# Finding the biaxial strain in the (0001) plane that gives CdCO3 (R-3c) a chosen volume per atom

Let me now determine at which biaxial strain in the (0001) plane the volume per atom of CdCO3 (R-3c) equals 11.62 Å³ to within 0.02 Å³. I calculate it with PBEsol, running VASP. My calculations are limited to the following settings: 0, +1.5, +3 and +4.5 %.

I begin at 0 %, which gives 11.49 Å³. The current result is too low. I use the fact that stretching a crystal usually gives it more volume, so +1.5 % is the natural next step. It gives 11.57 Å³. A straight line through the last two runs reaches the target at about +2.4 %. The nearest setting available is +3 %, which gives 11.65 Å³. No available setting works here. The target of 11.62 Å³ falls between the results of the neighbours +1.5 % and +3 %, and neither is within the tolerance. The closest is +3 % at 11.65 Å³. Interpolating linearly, I would expect the target at roughly +2.4 %.